# Search over biaxial strain in the (001) plane for a target density in InI3 (P2_1/c)

The target is a density of 4.533 g/cm³ ± 0.010 g/cm³ for InI3 (P2_1/c). The biaxial strain in the (001) plane is varied, and each setting is evaluated with r2SCAN+D3(BJ) in VASP 6.6.1. Calculations are available only at -3, -1.5, 0, +1.5 and +3 %.

The first setting tested was 0 %, giving 4.671 g/cm³.

It is known that stretching a crystal usually lowers its density. Because the current value is too high, +3 % was chosen next, and it yielded 4.539 g/cm³.

At +3 %, the result of 4.539 g/cm³ satisfies the target of 4.533 g/cm³. In total, two runs were needed.